Target: a density of 9.011 g/cm³ (tolerance 0.020 g/cm³) for AlBiO3 (cubic perovskite), adjusted through the pressure. Method: PBEsol+D3, SIESTA 5.4.2. Calculations are available only at 0, 2.5, 5 and 10 GPa.

The search starts at 0 GPa, with a result of 8.913 g/cm³.

Because pressure raises the density and the present value is too low, setting 5 GPa was taken next. It gave 9.120 g/cm³.

A straight line through the last two runs reaches the target at about 2.4 GPa. The nearest available setting is 2.5 GPa, which gives 9.022 g/cm³.

This meets the target within the tolerance, so the search terminates.